The task is to find a crystal with a minimum direct gap of 2.17 eV among 10 crystals of space group C222. A result within 0.10 eV counts. We run PBE in VASP 6.6.1, one candidate at a time.

The table below lists the volume per atom for each candidate. These values come from earlier calculations.

```json
[
  {"candidate": "Zr2HfTiS8", "volume per atom (Å³)": 23.284},
  {"candidate": "Mg6Te4SeS", "volume per atom (Å³)": 30.943},
  {"candidate": "TiGe2O6", "volume per atom (Å³)": 18.107},
  {"candidate": "TiSi2O6", "volume per atom (Å³)": 16.007},
  {"candidate": "MgZnCd3Te4Se", "volume per atom (Å³)": 33.158},
  {"candidate": "Cd6Te4SeS", "volume per atom (Å³)": 33.286},
  {"candidate": "ZnCd3HgTe4Se", "volume per atom (Å³)": 33.591},
  {"candidate": "TiC2O6", "volume per atom (Å³)": 11.625},
  {"candidate": "ZnCd3PbTe4Se", "volume per atom (Å³)": 35.761},
  {"candidate": "Y2TaNbO8", "volume per atom (Å³)": 14.966}
]
```

For crystals of space group C222, past results show a trend. When the volume per atom is larger, the minimum direct gap is mostly smaller. We let this guide the search.

We begin with ZnCd3HgTe4Se. Its calculated minimum direct gap is 0.23 eV.

To bring the value up, the next candidate has a smaller volume per atom: Zr2HfTiS8 (23.284 Å³). The result is 0.16 eV.

Against expectation, Zr2HfTiS8 moved us away from the target. The volume per atom does not settle everything. We continue the search. Since the value is too low, a crystal with a smaller volume per atom is chosen next. This is TiC2O6, with 11.625 Å³, and it gives 2.77 eV.

Fit a straight line to the last two points. The target falls at a volume per atom of roughly 14.305 Å³. We pick Y2TaNbO8 (14.966 Å³), the nearest one left. We get 2.15 eV.

This crystal is the one we were looking for.